Screening crystals of space group P2/m for a target band gap

Among 8 crystals of space group P2/m, one with a band gap of 1.23 eV, within 0.04 eV, is sought. Candidates are calculated one at a time with r2SCAN in GPAW. Before these calculations, each structure was relaxed with LDA.

The table gives the mean atomic mass, already known, for every candidate.

| candidate | mean atomic mass (u) |
|---|---|
| InCdS2Cl | 65 |
| YScGaInN4 | 47 |
| YScIn2N4 | 52 |
| ScCdS2Cl | 51 |
| AlCdS2Cl | 48 |
| CuSbI4 | 115 |
| CuSbCl4 | 55 |
| CuSbBr4 | 84 |

In earlier results for crystals of space group P2/m, the band gap is mostly smaller where the mean atomic mass is higher. Candidates are chosen accordingly.

AlCdS2Cl comes first and gives 1.98 eV. The result is too high, so CuSbBr4 follows, with a higher mean atomic mass of 84 u. It yields 1.02 eV. To bring the value up, InCdS2Cl with a lower mean atomic mass (65 u) is calculated next: 1.23 eV. The result is within the tolerance, and this crystal is the one sought.